For Ti2HgN2 (P4mm), I need the pressure that brings the lattice parameter c to 5.03 Å, within 0.02 Å. The runs use PET-OMAD-S in UPET. Only 0, 5, 10 and 15 GPa can be computed, so I stay with those.

First run, at 0 GPa: 5.33 Å. I need to correct a value that is too high. Given that pressure usually shortens the lattice parameters, the setting to try is 5 GPa. It yields 5.15 Å. Drawing a straight line through the last two results, I expect the target at about 8.3 GPa. At 10 GPa, the nearest setting, the result is 5.03 Å. This is close enough to 5.03 Å. The search ends after three runs.